Among 12 films that contain boron, we look for a minimum direct gap of 3.1 eV, allowing a tolerance of 0.1 eV. The minimum direct gap is computed with r2SCAN in the unnamed code, one candidate at a time. For each candidate, the mean nearest-neighbour distance from earlier calculations is given in the table below.

```
candidate,crystal structure,film,mean nearest-neighbour distance (Å)
BN(11-20),wurtzite,10.2 Å,1.510
LaBC(100),I4mm,8.0 Å,1.834
BSbO4(110),I4_1/amd,4.4 Å,1.600
YInB2N4(010),Cm,7.2 Å,1.648
AlBP2(100),C2/m,5.9 Å,1.999
Ga4BSb2As3(11-20),R3m,8.0 Å,2.386
Ga2InB2Sb5(11-20),R3m,4.1 Å,2.385
GaBSb2(11-20),R3m,4.0 Å,2.305
In2BAs3(100),Imm2,5.9 Å,2.261
AlBN2(11-20),R3m,8.5 Å,1.590
CuBSe2(110),I-42d,9.3 Å,2.112
AlInBAs3(100),Imm2,3.8 Å,2.251
```

The choice of the next candidate follows a tendency seen in earlier results for films that contain boron, where a larger mean nearest-neighbour distance mostly goes with a smaller minimum direct gap.

The search begins with AlBP2(100). Its minimum direct gap is 0.9 eV. The result lies below the target. Moving to a smaller mean nearest-neighbour distance, we calculate BN(11-20) (mean nearest-neighbour distance 1.510 Å) and find 4.9 eV. The last two results define a straight line that reaches the target at a mean nearest-neighbour distance of about 1.730 Å. The nearest candidate still available is YInB2N4(010), with 1.648 Å, and its result is 1.5 eV. A straight line through the last two results puts the target at a mean nearest-neighbour distance of about 1.583 Å. Of the crystals left, AlBN2(11-20) comes nearest, with 1.590 Å, and gives 3.1 eV. This crystal matches the target of 3.1 eV within the tolerance and is the one that was looked for.